Goal: find the strain along [100] under uniaxial stress that gives Zr3TiNb2N6 (Pm) a volume per atom of 11.07 Å³, to within 0.01 Å³. Method: PET-OMAD-S in UPET. The available settings are 0, +1, +2 and +3 %. No other values can be run.

Starting at 0 % gives 10.96 Å³.

So far the value is too low. Physics helps here: stretching a crystal usually gives it more volume. The next run therefore uses +2 % and gives 11.03 Å³.

The last two runs define a straight line. It meets the target at roughly +3.1 %. At +3 %, the nearest setting, we get 11.07 Å³.

The result lies within the tolerance, so the search is over.